Screening crystals of space group P-4m2 by elastic constant C11

Target: an elastic constant C11 of 29.93 GPa, within 4.00 GPa. Candidates: 12 crystals of space group P-4m2. Method: r2SCAN in GPAW, one candidate per run.

Earlier calculations give the formation energy of each candidate:

| candidate | formation energy (eV/atom) |
|---|---|
| CsKMgSe2 | -1.026 |
| LiGa3As2Se2 | -0.743 |
| CsKMgTe2 | -0.899 |
| SiPb3 | 0.305 |
| MgZn3Se4 | -0.997 |
| Ga3CuAs2Se2 | -0.508 |
| Ge3C | 0.526 |
| CdZnS2 | -0.895 |
| ZnCdSe2 | -0.789 |
| CsKMgS2 | -1.031 |
| Zn3HgSe4 | -0.697 |
| Ga2SbP | -0.303 |

Among crystals of space group P-4m2, earlier results link a higher formation energy to a higher elastic constant C11 in most cases. The search uses this.

First calculated is CdZnS2: 109.47 GPa.

The value exceeds the target, which points to a lower formation energy. CsKMgS2, with -1.031 eV/atom, gives 32.15 GPa.

The target is met by CsKMgS2, at 32.15 GPa, after two runs.